The aim here is to find the pressure at which LaCu4Pd (R3m) attains a lattice parameter a of 4.93 Å, to within 0.01 Å. The answer comes from calculations with PET-OMat-S, run in UPET 0.3.1. Calculations are available only at the following settings: 0, 3, 6, 9 and 12 GPa.

A first calculation at 3 GPa yields 5.00 Å. It is well established that pressure usually shortens the lattice parameters. As the current result was too high, the setting 9 GPa was the sensible next choice, and it returned 4.93 Å. This meets the target within the tolerance, and two runs were needed in all.